At which share of Ge replaced by Si does the lattice parameter b of KNaGeAs2 (C2) reach 12.8954 Å, within 0.0020 Å? Calculations with PBE in VASP 6.6.1 answer this. Only the settings 0, 25, 50, 75 and 100 % are available for a run, and the search stays within them.

A first run at 50 % returns 12.9265 Å.
Too high, and with only one run we cannot yet choose a direction. At 0 %, the second run yields 12.9335 Å.
Since the value moves away from the target, the search continues on the other side at 100 % and finds 12.8949 Å.
The result falls within the tolerance, which completes the search.

The table lists each of these runs in turn, from first to last.

```
share replaced (%),b (Å)
50,12.9265
0,12.9335
100,12.8949
```